Crystals that contain nickel: finding a match for a target Young's modulus

The question is which of 10 crystals that contain nickel reaches a Young's modulus of 143.24 GPa, give or take 8.00 GPa. Each candidate gets its own MACE-MPA-0 calculation in MACE.

Here is the volume per atom of each candidate, from earlier calculations:

```
candidate    structure  volume per atom (Å³)
CoNiRu          P2_1/m                 12.09
AlNiCu2            R3m                 12.32
NiAgIr6          P-6m2                 14.36
NiTe         NiAs type                 18.74
FeNi4             C2/m                 11.12
NiAu3       Cu3Au type                 16.35
Co6NiPt           Pmm2                 11.64
Fe2CoNiB2         Fmm2                  8.91
Co3Ni2Si10      I4/mmm                 13.10
SrHfNi4Si4        C2/m                 15.01
```

Earlier results for crystals that contain nickel show that those with a larger volume per atom mostly have a lower Young's modulus. We can use that to guide the choice.

1. We start with Fe2CoNiB2, and its Young's modulus comes out at 308.43 GPa.
2. The value being too high, the search turns to NiAgIr6, which has a larger volume per atom (14.36 Å³). Its calculated value is 269.74 GPa.
3. Too high. Next is NiTe, whose volume per atom is larger at 18.74 Å³, and it gives 94.08 GPa.
4. The linear estimate from the last two results says volume per atom should be about 17.51 Å³. We take NiAu3, with 16.35 Å³, the closest left, and get 94.91 GPa.
5. Since the result is below the target, we pick SrHfNi4Si4 with its smaller volume per atom of 15.01 Å³. That gives 151.07 GPa.

So this is the crystal we were looking for.